This section determines, by PBE calculations in CP2K, the share of Sr replaced by Ba that brings the lattice parameter a of Sr2ZnS3 (Pnma) to 8.850 Å with a tolerance of 0.010 Å. Calculations can be run only at the following settings: 0, 12.5, 62.5, 87.5 and 100 %.

Run one is made at 62.5 % and gives 8.813 Å. That is too low, but which way to go is not yet known from one run. A trial at 12.5 % gives 8.602 Å.

The last step went the wrong way, so the next run is at 100 %, on the other side. It gives 8.955 Å. The runs at 62.5 % and 100 % now bracket the target. A run at the intermediate setting 87.5 % gives 8.885 Å. The search ends without a match. Settings 62.5 % and 87.5 % are neighbours, and their results bracket the target of 8.850 Å, yet both fall outside the tolerance. Of the two, 87.5 % comes closest, with 8.885 Å, and linear interpolation puts the target at roughly 75 %.